Calculations with rigid-ion Morse, run in LAMMPS 22 Jul 2025, are used to find the share of Si replaced by Sn at which ZrSi3O8 (Fmm2) has a density of 2.414 g/cm³ to within 0.030 g/cm³. Calculations are restricted to 0, 33.3, 66.7 and 100 %, with no values in between.

The search starts at 33.3 %, which gives 2.252 g/cm³.

The value is too low. With only one run the direction is unknown, so a second run follows at 0 %, giving 1.982 g/cm³.

A linear estimate from the last two runs puts the target near 53 %. The closest setting available, 66.7 %, gives 2.434 g/cm³.

That meets the target of 2.414 g/cm³ within the tolerance, and the search stops after three runs.